Finding the biaxial strain in the (100) plane at which HfPtTe2Se2 (Pm) reaches a given density

Exercise: at which biaxial strain in the (100) plane does the density of HfPtTe2Se2 (Pm) reach 8.92 g/cm³, within 0.02 g/cm³? We answer this with PBE+D3(BJ) calculations in VASP 6.6.1. Consider only -4.5, -3, -1.5 and 0 %, since runs at any other setting are not possible here.

We begin at -4.5 % and obtain 9.30 g/cm³. The value so far is too high. Since stretching a crystal usually lowers its density, the next setting is -3 %. It gives 9.16 g/cm³. A straight line through the last two runs reaches the target at about -0.4 %. The nearest available setting is 0 %, which gives 8.92 g/cm³. Since this agrees with the target 8.92 g/cm³ within the tolerance, the search stops here.